# The minimum direct gap of crystals that contain magnesium and the choice of a candidate

Which of 13 crystals that contain magnesium has a minimum direct gap of 1.3 eV, within 0.1 eV? The minimum direct gap is calculated with r2SCAN+SOC in the unnamed code for one candidate at a time. Previous calculations provide the mean nearest-neighbour distance for all candidates.

```
candidate           mean nearest-neighbour distance (Å)
Mg6Te5Se (C2/m)                                    2.87
Mg2GaAgTe4 (I-42m)                                 2.70
MgSiSnO5 (Amm2)                                    1.86
MgPb5Te3Se3 (P3m1)                                 2.88
MgHgTe2 (I-42d)                                    2.81
MgCd5Te3Se3 (P3m1)                                 2.70
MgWN2 (P6_3/mmc)                                   2.13
MgTiO3 (R-3)                                       1.90
Mg3SeS2 (Imm2)                                     2.47
Mg2TeSe (R3m)                                      2.63
MgCdHgSe3 (P3m1)                                   2.62
MgCdSe2 (P-3m1)                                    2.79
MgZrSeC (P3m1)                                     2.21
```

Since earlier results for crystals that contain magnesium mostly pair a larger mean nearest-neighbour distance with a smaller minimum direct gap, the candidates are chosen accordingly.

1. The calculation for the first candidate, Mg3SeS2, yields 3.6 eV.
2. Too high a result calls for a larger mean nearest-neighbour distance. The choice falls on MgPb5Te3Se3, whose mean nearest-neighbour distance is 2.88 Å, and it gives 1.0 eV.
3. By a linear estimate, a mean nearest-neighbour distance of about 2.83 Å should meet the target. Among the remaining crystals, MgHgTe2 lies nearest with 2.81 Å. Its result is 1.0 eV.
4. This is too low, so a crystal with a smaller mean nearest-neighbour distance comes next: Mg2GaAgTe4, with a mean nearest-neighbour distance of 2.70 Å. It gives 1.5 eV.
5. The value exceeds the target, so the search moves to a larger mean nearest-neighbour distance, taking MgCdSe2 (2.79 Å). Its result is 1.3 eV.

The result agrees with 1.3 eV within the tolerance, which identifies this crystal as the one sought.